## Finding the strain along [010] under uniaxial stress that gives Ge2SiN4 (Pm) a chosen mean nearest-neighbour distance

This search looks for the strain along [010] under uniaxial stress that gives Ge2SiN4 (Pm) a mean nearest-neighbour distance of 1.7680 Å, to within 0.0007 Å. Each run is an LDA calculation in VASP. The possible settings are -2, -1, 0, +1 and +2 %. Values between them were not calculated.

A first calculation at 0 % yields 1.7748 Å. The result so far was too high. Since stretching a crystal usually moves its atoms apart, the next run used −1 %. It gave 1.7714 Å. The last two runs define a straight line. It meets the target at about −2.0 %. The next run is at −2 %, the nearest setting. The result is 1.7676 Å. The value is within the tolerance of the target, so the search stopped.